# Search among crystals that contain zirconium by bulk modulus

A bulk modulus of 261 GPa, within 5 GPa, is the target for a search among 11 crystals that contain zirconium. Each candidate is calculated in turn with PBEsol in the unnamed plane-wave code.

The mean nearest-neighbour distance of each candidate is known from earlier calculations and is listed below.

```
candidate   structure  mean nearest-neighbour distance (Å)
Zr2HfAlN4       I-4m2                               2.1340
Zr4AgAu        P4/mmm                               2.9692
Zr2HfSi3N8         Pm                               1.8389
ZrSi3O8          Cmmm                               1.8131
ScZrN2           R-3m                               2.2533
ZrTi3N2          Amm2                               2.0945
ZrTi2WGe4       I-4m2                               2.5572
ZrAlWC         P6_3mc                               2.3207
SrCaZr2O6       Fm-3m                               2.2275
ZrSi2            Cmcm                               2.5662
ZrNiSi4          R-3m                               2.3720
```

Earlier results for crystals that contain zirconium show that those with a larger mean nearest-neighbour distance mostly have a lower bulk modulus. For crystals that contain zirconium, this is used to guide the choice.

The first candidate is ZrTi3N2, with a calculated bulk modulus of 208 GPa. A smaller mean nearest-neighbour distance is sought because the last value is too low. The candidate ZrSi3O8 (1.8131 Å) is taken and gives 259 GPa. This is the crystal that was looked for. The search is concluded after two runs.